The aim is to find the biaxial strain in the (110) plane at which GeSn (I-4m2) has a volume per atom of 22.30 Å³, to within 0.03 Å³. Each trial setting is calculated with PET-OMAD-S using UPET. Runs are available at -1, -0.5, 0, +0.5 and +1 % and at no other settings.

Starting at 0 %, we get a result of 22.53 Å³. The value obtained so far is too high. Since stretching a crystal usually gives it more volume, the next run uses -0.5 %, which gives 22.40 Å³. From the last two results, a linear estimate places the target at roughly -0.88 %. The run at -1 %, the nearest available setting, yields 22.28 Å³. This is within the tolerance, so the search is complete.